Volume per atom of GaGeSnSb3Te8 (Pm) versus strain along [010] under uniaxial stress: search for a target value

We search for the strain along [010] under uniaxial stress that brings the volume per atom of GaGeSnSb3Te8 (Pm) to 28.595 Å³, within 0.020 Å³, using LDA calculations in CP2K. Only the settings -2.4, -1.2, 0, +1.2 and +2.4 % are accessible to the calculations.

The first run, at 0 %, gives 28.704 Å³. The current value is too high, and stretching a crystal usually gives it more volume. The search therefore moves to −2.4 %, which yields 28.465 Å³. The last two runs, joined by a straight line, point to about −1.1 %. The nearest setting, −1.2 %, gives 28.583 Å³. The target of 28.595 Å³ is reached at −1.2 %, with 28.583 Å³, after three runs.

The table lists every run above in the order carried out.

```
strain (%),volume per atom (Å³)
0,28.704
-2.4,28.465
-1.2,28.583
```